We have been determining, by calculation with PBEsol in SIESTA, which biaxial strain in the (001) plane gives CoNi3Si4 (Pmc2_1) a density of 6.40 g/cm³ to within 0.01 g/cm³. The calculations could only be carried out at -4.5, -3, -1.5 and 0 %, so the answer has to be read from these settings.

At 0 %, the first calculation returned 6.13 g/cm³. Since stretching a crystal usually lowers its density, and the value found so far was too low, the search shifted to -3 %, where the result was 6.33 g/cm³. From a linear estimate based on the last two runs we expected the target at about -4.1 %, so we ran at -4.5 %, the closest setting available, and obtained 6.40 g/cm³. The result matches the target of 6.40 g/cm³ within the tolerance, and with three runs made the search was finished.